Our question is simple to state: what strain along [001] under uniaxial stress brings the band gap of Rb2Mg2BiSb (P4mm) to 0.704 eV, to within 0.008 eV? Calculations with PBE+D3(BJ) in Quantum ESPRESSO will tell us. Before these calculations, the crystal structures had been relaxed with a different method, PBE. Runs are available at -2, -1, 0, +1 and +2 % and at no other settings.

A first calculation at 0 % yields 0.663 eV. That is too low. With one run we cannot yet tell which way to go, so we try +1 % next and get 0.625 eV. From a linear estimate through the last two runs we get about -1.1 %, so we run at the nearest available setting, -1 %. It gives 0.701 eV. That result is close enough to 0.704 eV, and we can stop.